The task: find, among 11 crystals of space group P4/mmm, a crystal whose maximum zone-centre phonon frequency without LO shift is 101.99 cm⁻¹ within 20.00 cm⁻¹. We run r2SCAN in the unnamed plane-wave code, one candidate at a time. The mean atomic mass of each candidate is already known and listed here.

| candidate | mean atomic mass (u) |
|---|---|
| GaCuTeSe | 85.0 |
| Ti2RuMo | 73.2 |
| Zr2HfTiN4 | 58.1 |
| ZnCdCu2O4 | 46.1 |
| Mn4Co3Pd | 62.9 |
| In2Ni | 96.1 |
| Pb2SeS | 131.4 |
| Sc3InN4 | 38.2 |
| TaCo2Ag | 101.7 |
| Ga2PN | 46.1 |
| CaCuSe2 | 65.4 |

We can use what is known for crystals of space group P4/mmm. In earlier results, those with a higher mean atomic mass mostly had a lower maximum zone-centre phonon frequency without LO shift, so that is how we pick.

We start with ZnCdCu2O4: 581.64 cm⁻¹. That is too high, so the next pick has a higher mean atomic mass: Pb2SeS, at 131.4 u. It gives 88.24 cm⁻¹. The search stops with this crystal, since it is the one we were looking for.